At which pressure does the mean nearest-neighbour distance of Cu3Au (Cu3Au type) come to 2.576 Å, to within 0.004 Å? Calculations with r2SCAN in the unnamed plane-wave code are used to find out. Runs are limited to 0, 5, 10, 15 and 20 GPa.

The search starts at 10 GPa, with a result of 2.593 Å. Given that the present value is too high and that pressure usually brings the atoms closer together, the appropriate next setting is 20 GPa. It gives 2.556 Å. A straight line through the last two points meets the target at about 14.6 GPa, so the next run is at 15 GPa, the nearest available setting. It gives 2.573 Å. The deviation from the target is within the tolerance, which ends the search.